### Finding the pressure that gives Al2O3 (R-3c) its target change in volume per atom

We want the pressure at which the change in volume per atom of Al2O3 (R-3c) comes to -3.651 %, give or take 0.200 %. Calculations with PET-MAD-S 1.6+D3(BJ) in UPET 0.3.1 should tell us. The settings available for runs are 5, 10, 15 and 20 GPa, and only those.

The first run, at 15 GPa, gives -5.330 %. Too low so far. One run is not enough to know which way to go, so a second one at 20 GPa follows, giving -6.813 %. A linear estimate from the last two points puts the target near 9.3 GPa, so we run the closest setting, 10 GPa, and get -3.717 %. The search ends here, since this is within the tolerance. Total: three runs.